Sought here is the share of Cl replaced by Br that gives HfTiCl8 (P2) a lattice parameter c of 6.320 Å within 0.020 Å. The values come from PBE+D3(BJ) in GPAW 26.7.0. At settings other than 0, 12.5, 62.5, 75 and 100 %, no runs can be done.

The search begins at 100 %, with a result of 6.568 Å.

Starting from an extreme setting gave a value that was too high. That leaves settings on one side only, and 75 % comes next, with a result of 6.410 Å.

From the last two results, a straight line suggests roughly 61 %. The nearest choice is 62.5 %, which gives 6.358 Å.

Right direction, but short of the target. Going on to 12.5 % gives 6.310 Å.

This falls within the tolerance, so the search for 6.320 Å ends with four runs.

By interpolation, the setting for exactly 6.320 Å is roughly 22.9 %.